Goal: find among 8 crystals of space group Fmmm one with a Fermi velocity of 4.860 ×10⁵ m/s within 0.100 ×10⁵ m/s. Candidates are calculated one after another using PBEsol in Quantum ESPRESSO. Table of mean nearest-neighbour distances, one per candidate, from earlier calculations:

| candidate | mean nearest-neighbour distance (Å) |
|---|---|
| NbW2 | 2.7252 |
| NaSn2 | 3.1351 |
| TaW2 | 2.7257 |
| AgRe2 | 2.6139 |
| Nb2W | 2.7589 |
| ReW2 | 2.6987 |
| V2F | 1.9078 |
| Ta2F | 2.0597 |

Guide for this search: among crystals of space group Fmmm, those with a larger mean nearest-neighbour distance mostly have a higher Fermi velocity. This comes from earlier results.

TaW2 is calculated first. It gives 7.926 ×10⁵ m/s. The value is too high, so the search moves to a smaller mean nearest-neighbour distance. Ta2F has 2.0597 Å, and its result is 5.091 ×10⁵ m/s. Linear estimate from the last two results: mean nearest-neighbour distance of about 2.0054 Å. Nearest remaining candidate: V2F, 1.9078 Å. Result: 3.068 ×10⁵ m/s. Search closed with no hit. Lower bound on mean nearest-neighbour distance: 1.9078 Å. Upper bound: 2.0597 Å. Both come from the results so far and the rule behind the search. The untried candidates all lie outside these bounds. Nearest result: Ta2F, 5.091 ×10⁵ m/s.